## Selection of a crystal by band gap from crystals that contain arsenic

Which of 12 crystals that contain arsenic has a band gap of 2.96 eV, within 0.09 eV? The band gap is calculated with HSE06 in VASP 6.6.1, one candidate at a time. The geometries had been relaxed with PBE before the present calculations.

Candidates, with their mean atomic mass as already known:

```
candidate             mean atomic mass (u)
In2BAs3 (P3m1)                          78
TaNb3As2P2 (Cm)                         84
VAsO4 (Cmcm)                            32
InAs (NiAs type)                        95
Cu3AsS4 (Pmn2_1)                        49
GaAs (rock salt)                        72
RbMg2AsS (I-4m2)                        48
NaLaAsI (P4/mmm)                        91
Al2GaIn3As3P3 (P31m)                    65
PbAs2S4 (Pnma)                          69
Ga2AsN (P3m1)                           57
Al6AsP5 (P3m1)                          33
```

The choice of the next candidate follows a trend from earlier results for crystals that contain arsenic: where the mean atomic mass is higher, the band gap is mostly smaller. The calculation for TaNb3As2P2 comes first and yields 0.00 eV. The value is too low. The candidate VAsO4 has a lower mean atomic mass, 32 u, and its result is 2.97 eV. The crystal meets the criterion, so no further candidate is needed. Total: two runs.